## Finding the biaxial strain in the (001) plane that gives ZnCd2Te2S (Imm2) a chosen band gap

At what biaxial strain in the (001) plane does the band gap of ZnCd2Te2S (Imm2) reach 1.47 eV, within 0.01 eV? Calculations with HSE06@PBE in GPAW answer this. The geometries come from an earlier relaxation with LDA. Only -2, -1, 0, +1 and +2 % are open to calculation.

The first run, at 0 %, gives 1.51 eV.

This is too high. With a single run the direction is unknown, so we test +2 % and get 1.59 eV.

A straight line through the last two results points to -1.0 %. The nearest setting we can use is -1 %. It gives 1.47 eV.

Close enough to the target of 1.47 eV. The search ends after three runs.